### Screening films with (110) faces that contain antimony by surface energy

Goal: among 9 films with (110) faces that contain antimony, find one whose surface energy is 0.449 J/m² within 0.040 J/m². Method: PBEsol calculations in GPAW, one candidate after another. The table below lists the mean nearest-neighbour distance for each candidate. These values come from earlier calculations.

| candidate | crystal structure | film | mean nearest-neighbour distance (Å) |
|---|---|---|---|
| Ge2Sb2Te5(110) | P-1 | 10.1 Å | 2.798 |
| CoSbO4(110) | Imma | 8.4 Å | 1.891 |
| TiFeSb(110) | half-Heusler | 10.4 Å | 2.444 |
| ZnSnSb2(110) | I-42d | 4.5 Å | 2.650 |
| MnNi2Sb(110) | Heusler | 6.3 Å | 2.520 |
| ScPdSb(110) | half-Heusler | 6.7 Å | 2.662 |
| GaSb(110) | zinc blende | 10.8 Å | 2.635 |
| InSb(110) | zinc blende | 11.5 Å | 2.803 |
| AlSb(110) | zinc blende | 13.1 Å | 2.654 |

The choice is guided by earlier results for films with (110) faces that contain antimony. In these, the crystals with a larger mean nearest-neighbour distance mostly have a lower surface energy.

1. We start with MnNi2Sb(110), which gives 1.273 J/m².
2. The value exceeds the target, so a crystal with a larger mean nearest-neighbour distance comes next. For InSb(110), with 2.803 Å, the result is 0.454 J/m².

The result lies within the tolerance around the target, which makes this crystal the answer to the search.